Among 12 crystals of space group P4/mmm, the workflow searches for one with an effective electron mass of 0.28 mₑ within 0.02 mₑ. The effective electron mass is obtained from WC calculations in SIESTA, one candidate at a time. The calculations start from structures that were relaxed earlier with PBE.

Before the search begins, the minimum direct gap of each candidate is taken from earlier calculations and listed in the table that follows.

| candidate | minimum direct gap (eV) |
|---|---|
| Ba2TaGaO6 | 1.69 |
| HfTiPb2O6 | 1.66 |
| Sr2ZrTiO6 | 2.34 |
| Ba2TaInO6 | 1.86 |
| Ba2NbInO6 | 1.34 |
| Ba2ZrSnO6 | 2.92 |
| Ba4Hf5PbO15 | 3.37 |
| Ba2ZrPbO6 | 1.28 |
| BaCaSn2O6 | 0.61 |
| BaCaZr2O6 | 3.14 |
| BaCaHf2O6 | 3.54 |
| ZrSnPb2O6 | 2.20 |

In earlier results for crystals of space group P4/mmm, the effective electron mass mostly rises with the minimum direct gap, so that a larger minimum direct gap goes with a larger effective electron mass. The candidates are chosen accordingly.

For the first candidate, Ba2TaInO6, the calculation gives 0.45 mₑ. The result is above the target. The search therefore moves to a crystal with a smaller minimum direct gap, Ba2ZrPbO6 (1.28 eV), which gives 0.28 mₑ. This value matches 0.28 mₑ within the tolerance, so this crystal is the one that was looked for.